For AuSn8Sb (C222), the question is which biaxial strain in the (001) plane brings the density to 7.33 g/cm³ within 0.01 g/cm³. Calculations with PBE in VASP 6.6.1 were used to find out. Only a fixed set of settings was available for the calculations, namely -1.5, -0.75, 0, +0.75 and +1.5 %, so the answer has to be one of these.

A first run was made at 0 %, and the result is 7.43 g/cm³. It is known that stretching a crystal usually lowers its density. As the result up to this point was too high, this pointed towards +1.5 %, which gave 7.33 g/cm³. This is within the tolerance, so the search ended here.